This search runs through 9 crystals of three elements, one calculation at a time, until one has a longitudinal speed of sound of 5.5 km/s, within 0.2 km/s. All calculations use MACE-MPA-0 in MACE. The mean atomic mass of every candidate is already known and is listed in the table below.

| candidate | mean atomic mass (u) |
|---|---|
| AlGa4Sb5 (I-4) | 91.47 |
| CoNiPt2 (I4/mmm) | 126.95 |
| CoNiPd (I4mm) | 74.68 |
| MnCrO4 (P2_1/m) | 28.49 |
| Li2MgP (Pnma) | 17.29 |
| AlIn2As3 (I-4m2) | 80.23 |
| Fe2Ni3Pt (P4/mmm) | 80.47 |
| Si3Ge3N8 (Cc) | 29.59 |
| TiNbC2 (P-3m1) | 41.20 |

For crystals of three elements, earlier results suggest a useful rule: where the mean atomic mass is higher, the longitudinal speed of sound is mostly lower. This helps decide which candidate to try. Starting with Fe2Ni3Pt, we find a longitudinal speed of sound of 5.2 km/s. Too low, so we move to a lower mean atomic mass. The choice is CoNiPd, whose mean atomic mass is 74.68 u, and its result is 5.5 km/s. The value now falls within the accepted range around the target, so this is the crystal the search was after.